### Screening crystals that contain hafnium by mean nearest-neighbour distance

Among 14 crystals that contain hafnium, we seek one whose mean nearest-neighbour distance is 1.83 Å within 0.02 Å, calculating candidates one by one with PBE+U in Quantum ESPRESSO 7.5.

The table below gives the mean atomic mass of each candidate, which is known in advance.

| candidate | structure | mean atomic mass (u) |
|---|---|---|
| Ba2HfTiO6 | Fm-3m | 59.70 |
| HfTiPb2O6 | R3m | 73.68 |
| BaSrHfTiO6 | F-43m | 54.73 |
| Hf2AgSbO6 | R3 | 68.26 |
| HfTiO4 | Cmmm | 48.39 |
| HfSiO4 | F-43m | 45.10 |
| HfSiO4 | Cmmm | 45.10 |
| HfTiO4 | P2/c | 48.39 |
| HfTiSiGeO8 | I-4m2 | 37.92 |
| HfTiO4 | I-4m2 | 48.39 |
| ZrHfO4 | P-4m2 | 55.62 |
| HfGeO4 | P2/c | 52.52 |
| HfTiGe2O8 | I-4m2 | 41.63 |
| Sr2HfTiO6 | Fm-3m | 49.76 |

Earlier results for crystals that contain hafnium show that those with a higher mean atomic mass mostly have a larger mean nearest-neighbour distance, and this guides the choice of candidate. We begin with Hf2AgSbO6, which gives 2.06 Å. This is too high, so a crystal with a lower mean atomic mass is taken next: HfGeO4, whose mean atomic mass is 52.52 u. It gives 1.93 Å. Joining the last two results by a straight line suggests a mean atomic mass near 40.41 u. Among those left, HfTiGe2O8 (41.63 u) is the nearest and gives 1.82 Å. The result agrees with the target of 1.83 Å to within the tolerance, so this crystal is the one required.